Locating the biaxial strain in the (0001) plane at which SiSn7 (P3m1) attains a target mean nearest-neighbour distance

At which biaxial strain in the (0001) plane does the mean nearest-neighbour distance of SiSn7 (P3m1) come to 2.744 Å, within 0.001 Å? This question is addressed by GFN1-xTB calculations performed with tblite 0.8.0. Runs are available exclusively at -1.5, -0.75, 0, +0.75 and +1.5 %, and no intermediate settings were examined.

The search begins at 0 %, where the value is 2.736 Å. The present value is too low. Because stretching a crystal usually moves its atoms apart, the appropriate next setting is +0.75 %, and this yields 2.745 Å. The target is reproduced within the tolerance, and the search terminates at this point. Interpolation indicates that exactly 2.744 Å corresponds to roughly +0.667 %.